Using PBEsol in VASP, the share of Zr replaced by Hf was adjusted from run to run to bring the lattice parameter a of ZrWN2 (P-6) to 5.208 Å, within 0.002 Å. The available settings are limited to 0, 33.3, 66.7 and 100 %.

Run 1 is at 0 % and gives 5.212 Å.

The first run used a setting at one end of the available range, and its value was too high. Only settings on one side therefore remain, and the next is 33.3 %, which gives 5.203 Å.

The settings 0 % and 33.3 % are adjacent, and their results bracket 5.208 Å. Neither is close enough, so no setting is accepted. The nearest result is 5.212 Å, from 0 %, and a straight line between the two points crosses the target at about 15 %.